The question is at which pressure the density of MgGeO3 (R-3) comes to 5.268 g/cm³, within 0.010 g/cm³. The runs use LDA in Quantum ESPRESSO 7.5. The available settings are 0, 4, 8 and 12 GPa. No other setting can be run.

The search starts at 0 GPa. The result is 5.064 g/cm³. The value is too low. We know that pressure raises the density. So we move to 4 GPa. The result is 5.167 g/cm³.

From the last two runs, a straight line puts the target at about 7.9 GPa. At 8 GPa, the closest setting, the run gives 5.265 g/cm³. This is close enough. The search stops.